We want to find the share of I replaced by Cl at which BaIF (P4/nmm) has a volume per atom of 22.941 Å³, allowing 0.300 Å³ either way. Each run is a calculation with PBEsol in Quantum ESPRESSO 7.5. Runs are available at 0, 25, 50, 75 and 100 % and at no other settings.

To begin, we try 0 %. The result is 28.008 Å³.

The value from the first run, made at the end of the range, is too high. The remaining settings all lie on one side, so 25 % comes next. It yields 27.293 Å³.

Since the last step helped but fell short, the next run is at 75 %, further along. It gives 24.306 Å³.

Drawing a straight line through the last two results, we expect the target near 98 %. We run at 100 %, the closest setting we can use, and get 22.763 Å³.

We are now close enough to the target of 22.941 Å³, and the search is complete after four runs.

It helps to collect all the runs in one place, so the table below gives them in the order they were made.

```
share replaced (%)  volume per atom (Å³)
0                                 28.008
25                                27.293
75                                24.306
100                               22.763
```